**Search over pressure for a target change in volume per atom of GaInN2 (P6_3mc)**

The pressure giving a change in volume per atom of -2.9 % ± 0.2 % for GaInN2 (P6_3mc) is sought. Runs are made with PBE in VASP. The available settings are limited to 2, 4, 6 and 8 GPa.

Starting at 2 GPa, a value of -1.5 % is found. Since the first run, at the outermost setting, came out too high, the search is confined to the settings on one side of it. The next run, at 6 GPa, gave -4.1 %.

The last two runs, joined by a straight line, put the target near 4.2 GPa. At 4 GPa, the nearest available setting, -2.8 % is obtained. This falls within the tolerance, so no further settings were tried.

All runs are collected below in the order performed.

| pressure (GPa) | change in volume (%) |
|---|---|
| 2 | -1.5 |
| 6 | -4.1 |
| 4 | -2.8 |